This section determines the biaxial strain in the (0001) plane for which YSc3Al3N7 (R3m) has a density of 4.314 g/cm³, with a tolerance of 0.010 g/cm³. The calculations were done with UPET at the PET-MAD-S 1.6 level. Runs are limited to 0, +1.2, +2.4 and +3.6 %.

Run 1 at 0 % gives 4.580 g/cm³. Given that the present value is too high and that stretching a crystal usually lowers its density, the appropriate next setting is +2.4 %. It gives 4.400 g/cm³. A linear estimate from the last two points puts the target near +3.5 %. The run at +3.6 %, the closest available setting, gives 4.315 g/cm³. This is within the tolerance, and the search ends.